For Si2GeSnC2 (Imm2), we look for the pressure at which the lattice parameter b comes to 3.511 Å, allowing 0.004 Å either way. We use PBEsol in VASP 6.6.1 for each calculation. One practical point before we go on: calculations can be done only at 0, 3, 6 and 9 GPa.

The calculation at 3 GPa comes first and gives 3.533 Å. The current result is too high. We can use what we know, namely that pressure usually shortens the lattice parameters, to pick 9 GPa as the next setting. It gives 3.488 Å.

Following a straight line through the last two runs, the target should be at about 5.9 GPa. So we try 6 GPa, the nearest available setting, and get 3.509 Å. Good, that lies within the tolerance of the target value. The search ends here.